# A chosen lattice parameter a for ZnGa2O4 (spinel), reached by varying the share of Ga replaced by Sc

We look for the share of Ga replaced by Sc that brings the lattice parameter a of ZnGa2O4 (spinel) to 8.313 Å (tolerance 0.020 Å), calculating with r2SCAN+D3(BJ) in the unnamed code. Calculations can be done at 0, 25, 50, 75 and 100 % and at no other setting.

We start at 50 % and get 8.509 Å. That is too high. One run alone does not tell which way to go, so the next is at 100 %. It gives 8.699 Å. Since the last step led away from the target, the next run is at 0 %, on the opposite side. It gives 8.305 Å. Good enough. The search is finished. By interpolation between the runs, the exact target of 8.313 Å would lie at about 2.0 %.